For Ni3Sn2S2 (R-3m), the pressure is sought at which the mean nearest-neighbour distance amounts to 2.285 Å, with a tolerance of 0.003 Å. Calculations with MACE-MPA-0 in MACE serve to find it. The settings open to calculation are restricted to 0, 5, 10, 15 and 20 GPa.

A value of 2.347 Å results from the first run, at 0 GPa.

Because the current result is too high and pressure usually brings the atoms closer together, the search proceeds to 5 GPa. The value found there is 2.328 Å.

A straight line through the last two runs reaches the target at about 16.3 GPa. The nearest available setting is 15 GPa, which gives 2.297 Å.

A linear estimate from the last two runs places the target at about 18.9 GPa. The run is therefore made at 20 GPa, the nearest available setting, and yields 2.284 Å.

The deviation from the target of 2.285 Å is within the tolerance, so the search stops here, after four runs in all.

The runs described above are listed in the table below in the order in which they were carried out.

| pressure (GPa) | mean nearest-neighbour distance (Å) |
|---|---|
| 0 | 2.347 |
| 5 | 2.328 |
| 15 | 2.297 |
| 20 | 2.284 |